### Selection among crystals of four elements by minimum direct gap

This entry searches 13 crystals of four elements for a minimum direct gap of 1.297 eV. A deviation of 0.100 eV is accepted. Each candidate is calculated in turn with r2SCAN in GPAW 26.7.0.

Each candidate has a formation energy from earlier calculations. These values are collected in the table.

| candidate | structure | formation energy (eV/atom) |
|---|---|---|
| AlInCu2Te4 | I-4 | −0.404 |
| La2LuInO6 | R3 | −3.186 |
| LaYAl2O6 | R32 | −3.578 |
| Al2CuAgO4 | P-6m2 | −2.201 |
| Ba3SrTi2O8 | Amm2 | −3.244 |
| GaBiTeS2 | Imm2 | −0.367 |
| ScTaPb2O6 | Pmm2 | −2.568 |
| YScTa2O8 | P2 | −3.504 |
| Na2TaNbS6 | R3 | −1.134 |
| HgPbSeS | Pmm2 | −0.317 |
| KYHf2O6 | P4/mmm | −3.426 |
| Mg2Hg2SeS3 | P3m1 | −0.907 |
| Zn2SiSnO6 | P2_1/c | −1.949 |

Earlier results for crystals of four elements show a trend. Those with a higher formation energy mostly have a smaller minimum direct gap. This guides the choice of candidate.

1. The first candidate is KYHf2O6. Its minimum direct gap comes out as 3.969 eV.
2. The target is lower. Hence Na2TaNbS6 is tried, whose formation energy is higher at −1.134 eV/atom. Its value is 1.319 eV.

The crystal matches the target within the tolerance. No further candidates are needed.